Finding the biaxial strain in the (001) plane at which BP (zinc blende) reaches a target strain normal to the plane

At which biaxial strain in the (001) plane does the strain normal to the plane of BP (zinc blende) reach -1.1 %, within 0.1 %? We answer this with PBEsol calculations in GPAW 26.7.0. You can only run the calculation at the following settings: -2.4, -1.2, +1.2 and +2.4 %.

The first run, at -1.2 %, gives 0.6 %.

The current value is too high. We know that a crystal that is stretched in a plane usually gets thinner across it. That points to +2.4 % as the next setting, and it gives -1.1 %. This is within the tolerance, so the search ends here.